We search 16 crystals that contain silver for one with a maximum zone-centre phonon frequency without LO shift of 217.44 cm⁻¹ to within 30.00 cm⁻¹. Candidates are calculated one after another using r2SCAN in the unnamed plane-wave code. The mean atomic mass of each candidate is already known and is listed below.

\begin{tabular}{lr}
\hline
candidate & mean atomic mass (u) \\
\hline
Ag2O (Pn-3m) & 77.2 \\
AgIrRuMo (P3m1) & 124.3 \\
MgHfTlAg (F-43m) & 128.8 \\
GdAg (CsCl type) & 132.6 \\
CdAg2SiSe4 (I-42m) & 84.0 \\
LiAgGe (P6\_3/mmc) & 62.5 \\
ZnIn2Ag (Heusler) & 100.7 \\
YAgO2 (P6\_3/mmc) & 57.2 \\
LiAg (CsCl type) & 57.4 \\
TaNbAg2O6 (R-3) & 58.6 \\
InAg2Au (P-6m2) & 131.9 \\
TiAlAg2 (P4mm) & 72.6 \\
MgAg2SnTe4 (I-42m) & 108.6 \\
CuAg (WC type) & 85.7 \\
Al3Ag (P-6m2) & 47.2 \\
YAg2B2C (I4/mmm) & 56.4 \\
\hline
\end{tabular}

Earlier results for crystals that contain silver show a tendency for the maximum zone-centre phonon frequency without LO shift to be lower when the mean atomic mass is higher. This is used to guide the selection.

The search begins with LiAgGe. Its maximum zone-centre phonon frequency without LO shift is 346.11 cm⁻¹.

Since the result is too high, the next candidate should have a higher mean atomic mass. We choose TiAlAg2, with 72.6 u, and obtain 307.58 cm⁻¹.

A straight line through the last two results puts the target at a mean atomic mass of about 96.2 u. Of the crystals left, ZnIn2Ag comes nearest, with 100.7 u, and gives 93.37 cm⁻¹.

The last two results define a straight line that reaches the target at a mean atomic mass of about 84.4 u. The nearest candidate still available is CdAg2SiSe4, with 84.0 u, and its result is 406.92 cm⁻¹.

A linear estimate from the last two results places the target near a mean atomic mass of 94.1 u. The closest remaining candidate is CuAg (85.7 u), which yields 206.99 cm⁻¹.

No further crystals need to be examined, since this one meets the target within the tolerance.